## Finding the biaxial strain in the (0001) plane at which TaMoTe2Se2 (P-6m2) has the wanted density

At which biaxial strain in the (0001) plane does TaMoTe2Se2 (P-6m2) reach a density of 8.138 g/cm³, within 0.020 g/cm³? We settle this with rev-vdW-DF2 calculations done in VASP 6.6.1. The available settings are 0, +1.2, +2.4 and +3.6 %, and any answer must come from this list.

The search begins at +2.4 %, with a result of 7.872 g/cm³.

Our current value was too low. Physics helps here: stretching a crystal usually lowers its density. That fixes the side of the next setting, 0 %, and the run there gave 8.133 g/cm³.

That meets the target of 8.138 g/cm³ within the tolerance, which ends the search after two runs.